This search looks for the pressure that gives Ti2FeRuO6 (R3) a density of 6.08 g/cm³, allowing 0.01 g/cm³. All runs are done in the unnamed plane-wave code with PBEsol. Runs are possible only at the following settings: 0, 1.5, 3 and 4.5 GPa.

The search starts at 0 GPa, which gives 6.05 g/cm³. 1.5 GPa is chosen next because the value so far is too low and pressure raises the density. It gives 6.09 g/cm³. The value is within the tolerance. The search ends.